For MgF2 (rutile), the thickness of a film with (001) faces is sought at which the band gap equals 6.104 eV to within 0.008 eV. The band gap is calculated with PBEsol using VASP 6.6.1. It should be recorded that runs were possible at 4.6, 7.6, 10.7 and 13.7 Å and at no other settings.

The first run, at 4.6 Å, gave 5.687 eV. Because the first run was made at the extreme setting and its result was too low, the search can proceed in one direction only. The run at 7.6 Å followed and gave 6.001 eV. Since the last step did not go far enough, 10.7 Å was tried next. The result was 6.081 eV. The direction was correct but the step too small. Continuing to 13.7 Å gave 6.101 eV. This result falls within the accepted tolerance around the target of 6.104 eV. No further setting was tested.